Runs with PBEsol in VASP 6.6.1 were carried out on Si3GeO8 (C2/m) to find the biaxial strain in the (100) plane that gives a minimum direct gap of 4.045 eV, within 0.030 eV. Only the settings -1, 0, +1 and +2 % are available for the runs.

A first run was made at 0 %, giving 3.849 eV. A second run at +1 % was needed, because the value was too low and one run alone gives no direction. It yielded 3.662 eV. A straight line through the last two runs reaches the target at about -1.0 %. The nearest available setting, -1 %, was run next and gave 4.051 eV. A value of 4.051 eV, obtained at -1 %, meets the target of 4.045 eV, so no further runs were needed after three runs.